**Finding a crystal with a chosen basal-plane lattice thermal conductivity at 300 K among crystals of space group I-4**

This part records a search among 8 crystals of space group I-4 for a basal-plane lattice thermal conductivity at 300 K of 43.2 W/(m K), within 0.4 W/(m K). Each candidate was calculated on its own with PET-OMat-S in UPET. The table below lists the transverse speed of sound of each candidate, taken from earlier calculations.

| candidate | transverse speed of sound (km/s) |
|---|---|
| GaCuHg2Te4 | 1.6 |
| GaCuHg2Se4 | 1.7 |
| LiSnBO4 | 3.2 |
| LiBePS4 | 3.1 |
| GaCuHg2S4 | 2.0 |
| Zn2GeSnAs4 | 2.5 |
| Hg2GeSnAs4 | 1.8 |
| ScAl2GaN4 | 4.5 |

Among crystals of space group I-4, the earlier calculations mostly pair a higher transverse speed of sound with a higher basal-plane lattice thermal conductivity at 300 K. I applied this rule only to crystals of space group I-4 when choosing the next candidate. The search began with LiBePS4, which gave a basal-plane lattice thermal conductivity at 300 K of 7.0 W/(m K). The value lies below the target, so I went on to ScAl2GaN4, whose transverse speed of sound is higher (4.5 km/s). It gave 43.3 W/(m K). The value is close enough to 43.2 W/(m K), so this crystal is the one I wanted, found after two runs.